Adjusting biaxial strain in the (0001) plane to obtain a given band gap for CaPbF4 (R-3m)

Calculations with WC, run in SIESTA, are used to locate the biaxial strain in the (0001) plane at which the band gap of CaPbF4 (R-3m) comes to 4.53 eV, with a tolerance of 0.01 eV. Calculations are available at -2, -1, 0, +1 and +2 % and at no other settings.

We begin at +2 %, where the calculation yields 4.64 eV. The first run was placed at one end of the range of settings, and its result came out too high. Only settings on one side are left to try, so the search moves to 0 %, which gives 4.59 eV.

The linear estimate from the last two runs is about -2.4 %, and the nearest available setting, -2 %, yields 4.54 eV. Since this falls within the tolerance, the search is complete.